The task is to find, among 9 crystals of space group R3, a crystal whose band gap is 2.0 eV within 0.1 eV. Each candidate is calculated in turn with rVV10, using VASP 6.6.1. We begin with the volume per atom of each candidate, known from previous calculations and set out below.

| candidate | volume per atom (Å³) |
|---|---|
| TiFeI6 | 34.854 |
| Sc2AlN3 | 12.831 |
| AlGa2N3 | 11.567 |
| Sc2GaInO6 | 11.936 |
| TiGaCl6 | 23.695 |
| Cr2SiGeTe6 | 28.849 |
| Zr3Se5S | 25.699 |
| AgAuTcCl6 | 22.782 |
| CuAgTcCl6 | 22.076 |

Earlier results for crystals of space group R3 show that those with a larger volume per atom mostly have a smaller band gap. We use this to guide the choice. We begin with AgAuTcCl6, and its band gap is found to be 0.0 eV. The target has not been reached, and so the next choice is AlGa2N3, with a smaller volume per atom (11.567 Å³). This gives 2.2 eV. A straight line through the last two results puts the target at a volume per atom of about 12.587 Å³. Of the candidates left, Sc2AlN3 (12.831 Å³) comes nearest, and it gives 2.0 eV. This crystal is therefore the one we wanted, found after three runs.